The task is to find, among 10 crystals of space group P-6m2, a crystal whose maximum zone-centre phonon frequency without LO shift is 605 cm⁻¹ within 20 cm⁻¹. We use PBEsol in VASP and calculate one candidate after the other.

The following table shows the mean nearest-neighbour distance for all candidates, known from earlier calculations.

```
candidate  mean nearest-neighbour distance (Å)
CsSr2AsI2                                 3.35
NbAlMoC                                   2.29
ZrHfC2                                    2.31
WMo3N4                                    2.14
Zr2Mo3N5                                  2.19
InSbS2                                    2.69
HfTiN2                                    2.19
InNi3Bi                                   2.51
KZrPBr2                                   2.73
Na2Be3S4                                  2.21
```

Among crystals of space group P-6m2, earlier results show the maximum zone-centre phonon frequency without LO shift mostly falling as the mean nearest-neighbour distance rises: a larger mean nearest-neighbour distance usually means a lower maximum zone-centre phonon frequency without LO shift. This guides the search.

Starting with InSbS2, we get a maximum zone-centre phonon frequency without LO shift of 282 cm⁻¹.

The result is below the target. We therefore pick a crystal with a smaller mean nearest-neighbour distance, Zr2Mo3N5 (2.19 Å), and get 592 cm⁻¹.

The result is within the tolerance, and this crystal is the one the search was after.